The aim here is to find the biaxial strain in the (001) plane for which Si4Sn (I-4m2) has a volume per atom of 23.1 Å³, within 0.1 Å³, using PBEsol calculations in VASP 6.6.1. Runs are limited to -2, -1, 0, +1 and +2 %, and no intermediate settings are available.

The first run, at -2 %, gives 22.0 Å³.

Physically, stretching a crystal usually gives it more volume. As the value so far is too low, the next run was made with 0 %, which yields 22.6 Å³.

A linear estimate from the last two results places the target near +1.7 %. We therefore run at +2 %, the closest available setting, and obtain 23.1 Å³.

This lies within the tolerance, and the search is complete after three runs in total.